Goal: find the biaxial strain in the (0001) plane at which La5Pb3 (P6_3/mcm) has a volume per atom of 36.35 Å³ within 0.06 Å³, using PBE calculations in SIESTA. At settings other than -1.2, 0, +1.2 and +2.4 %, no runs can be done.

With 0 % as the starting point, the value is 35.92 Å³.

So far the result is too low. Because stretching a crystal usually gives it more volume, the search turns to +1.2 %. The run there gives 36.34 Å³.

This falls within the tolerance, so the search for 36.35 Å³ ends with two runs.